The question here is at which biaxial strain in the (0001) plane the effective hole mass of WMoS4 (P-6m2) reaches 0.678 mₑ, within 0.010 mₑ, and we answer it with PBE+D3(BJ) calculations in GPAW. What we have to work with is a fixed set of settings, namely -3, -1.5, 0, +1.5 and +3 %.

Beginning at −1.5 %, the result is 0.747 mₑ.
That is too high, and from a single run we can't tell which way to move, so the second run goes at +1.5 %. It gives 0.619 mₑ.
From the last two runs, a straight line suggests about +0.1 %. So 0 % is next, being the nearest we have, and it comes out at 0.675 mₑ.
This lands close enough to 0.678 mₑ, so we are done after three runs.

Below, the runs we just went through are gathered into a single table, kept in the order they were done.

```
strain (%)  hole mass (mₑ)
−1.5                 0.747
1.5                  0.619
0                    0.675
```